At which biaxial strain in the (001) plane does the volume per atom of Li8S3O (Pm-3m) come to 13.128 Å³, within 0.020 Å³? I tried to answer this with PBEsol+D3(BJ) calculations in SIESTA 5.4.2. The settings available to me were limited to 0, +0.75, +1.5 and +2.25 %.

At 0 %, the result is 12.814 Å³. So far the value was too low. It is well established that stretching a crystal usually gives it more volume, so the next setting to try was +1.5 %, and it gave 13.126 Å³. This is within the tolerance, so the search is over.